# Crystals that contain barium screened by formation energy

Question: which of the 13 crystals that contain barium has a formation energy of -3.299 eV/atom, within 0.090 eV/atom? The formation energy is calculated with r2SCAN in the unnamed code, one candidate at a time.

The table gives the known mean atomic mass of each candidate.

| candidate | mean atomic mass (u) |
|---|---|
| BaPtS3 (P6_3/mmc) | 85.72 |
| BaAsF (Cmcm) | 77.08 |
| Ba2Sr3Ta2Nb2O15 (P3m1) | 55.22 |
| Ba3MgO (Pm-3m) | 90.46 |
| BaBe3O4 (P-62c) | 28.55 |
| Ba4SrZr5O15 (Cmmm) | 53.32 |
| BaNi4O8 (R-3m) | 38.47 |
| BaSc2SnO6 (R32) | 44.19 |
| RbKBaSr5 (Amm2) | 87.50 |
| BaSrZrPbO6 (Pmm2) | 61.94 |
| BaRuO3 (cubic perovskite) | 57.28 |
| Ba3Ti2TaO9 (P4/mmm) | 55.51 |
| Ba2Al3FeO8 (P3) | 38.53 |

Among crystals that contain barium, a higher mean atomic mass has mostly gone with a higher formation energy in earlier results. The choice of candidate follows this trend.

First, Ba3MgO. Result: -1.119 eV/atom. Too high. Next candidate, lower in mean atomic mass: Ba4SrZr5O15 (53.32 u), with -3.588 eV/atom. The last two results, joined by a straight line, place the target near a mean atomic mass of 57.67 u. BaRuO3, with 57.28 u, comes nearest and gives -2.018 eV/atom. Linear estimate from the last two results: mean atomic mass about 54.05 u. Closest remaining candidate: Ba2Sr3Ta2Nb2O15, at 55.22 u. Result: -3.264 eV/atom. -3.264 eV/atom for Ba2Sr3Ta2Nb2O15 is within the tolerance. Search finished after four runs.